Which share of Rh replaced by Al brings the density of ScRh3 (Cu3Au type) to 9.8 g/cm³, give or take 0.4 g/cm³? Runs with PET-OMAD-S in UPET settle it. The available runs cover 0, 33.3, 66.7, 83.3 and 100 % and nothing in between.

The first run, at 83.3 %, gives 4.2 g/cm³.

This falls short of the target, but with only one result the direction is unclear. A second run at 66.7 % gives 5.3 g/cm³.

Since the last step helped but fell short, the next run is at 33.3 %, further in the same direction. It returns 7.9 g/cm³.

Drawing a straight line through the last two points puts the target near 9 %. The closest setting we can use is 0 %, and it yields 10.1 g/cm³.

With the target reached within the tolerance, no further runs are needed. In total the search took four runs.